The question is which of 12 crystals that contain phosphorus has a band gap of 2.133 eV, within 0.060 eV. The band gap is calculated with HSE06@PBE in GPAW 26.7.0, one candidate at a time. All calculations start from structures already relaxed with PBEsol. For all candidates, the mean atomic mass is known beforehand:

```
candidate	mean atomic mass (u)
Al3InAs2P2 (Pmm2)	50.9
Li16Nb2P8O (R-3)	20.8
Ga3AsP2 (I-4m2)	57.7
Al2GaInSbAsP2 (Pm)	62.1
ZnP2O6 (Cc)	24.8
Al4In8SbAsP10 (Cm)	63.9
In2AsP (Pmn2_1)	83.9
GaInP2 (P-4m2)	61.6
AlGa2In3P6 (P31m)	58.1
Ba2PI (R-3m)	108.1
Al3InAs2P2 (Fmm2)	50.9
NaSrP (P-62m)	47.2
```

Going by earlier results for crystals that contain phosphorus, those with a higher mean atomic mass mostly have a smaller band gap. This guides which one to try. The first candidate is Al3InAs2P2 (Fmm2), and its band gap comes out as 1.936 eV. Too low. Moving to a lower mean atomic mass, the next candidate is NaSrP at 47.2 u, giving 2.148 eV. With that, the search is over, since this crystal meets the target within tolerance.